**Search for a target shear modulus among crystals of four elements**

The aim is to find which of 8 crystals of four elements has a shear modulus of 120.4 GPa, within 4.0 GPa. The shear modulus is calculated for one candidate at a time with PET-OMat-S in UPET.

The following table gives the mean nearest-neighbour distance of every candidate. These values come from earlier calculations.

| candidate | structure | mean nearest-neighbour distance (Å) |
|---|---|---|
| Ti3Cr3Al2C4 | P3m1 | 2.156 |
| GaIn3Hg2Se8 | C2 | 2.585 |
| Hf2VCN2 | P3m1 | 2.181 |
| CoPd3Si2Ge2 | Pm | 2.413 |
| YSc3InN5 | Cmmm | 2.269 |
| BaHg2SnSe4 | I222 | 2.734 |
| NiPdRuSi6 | Imm2 | 2.386 |
| Mg2ZnNiSn2 | R3m | 2.644 |

Earlier results for crystals of four elements show that those with a larger mean nearest-neighbour distance mostly have a lower shear modulus. This was used to guide the choice. For the first candidate, Mg2ZnNiSn2, the result is 28.2 GPa. The value is under the target. Next is NiPdRuSi6, whose mean nearest-neighbour distance is smaller, at 2.386 Å. The result is 22.7 GPa. The result for NiPdRuSi6 moved away from the target, against the rule of thumb. The mean nearest-neighbour distance therefore does not determine the result alone. Since the value is too low, the next candidate should have a smaller mean nearest-neighbour distance. Hf2VCN2 (2.181 Å) is chosen and gives 158.3 GPa. A straight line through the last two results puts the target at a mean nearest-neighbour distance of about 2.238 Å. Of the crystals left, YSc3InN5 comes nearest, at 2.269 Å, and gives 120.6 GPa. With this result the search is complete: this crystal is the one required.